**Among crystals that contain lead, a crystal with the right maximum zone-centre phonon frequency without LO shift**

Among 10 crystals that contain lead, the search looks for one whose maximum zone-centre phonon frequency without LO shift comes to 336.27 cm⁻¹, give or take 20.00 cm⁻¹, calculating candidates one by one with MACE-MPA-0 in MACE. Previous calculations supply the starting point here, namely the mean nearest-neighbour distance of each candidate:

```
candidate   structure  mean nearest-neighbour distance (Å)
Li4ZnRh2Pb        R3m                                2.598
Ba3Nb2PbO9   P6_3/mmc                                2.196
Li6NiPb2        P-62m                                2.741
SrTiSnPbO6       Pmmm                                2.157
SrZr2PbO6       Fm-3m                                2.276
CdPb3Te2S2     P4/mmm                                3.087
InPbS2         P4/mmm                                2.929
SrTiSnPbS6      F-43m                                2.615
CoNiPbS4           Cm                                2.253
Sn4PbS5        I4/mmm                                2.890
```

Earlier results for crystals that contain lead offer a useful guide: among them, a larger mean nearest-neighbour distance mostly goes with a lower maximum zone-centre phonon frequency without LO shift. That pattern shapes the choice of which candidate to try.

The search starts with Ba3Nb2PbO9, which gives 767.32 cm⁻¹. Being too high, the result points towards a larger mean nearest-neighbour distance, so Li6NiPb2 is tried next. Its mean nearest-neighbour distance is 2.741 Å, and it yields 327.14 cm⁻¹. With that, the target of 336.27 cm⁻¹ is met within the tolerance, and the search has found its crystal after two runs.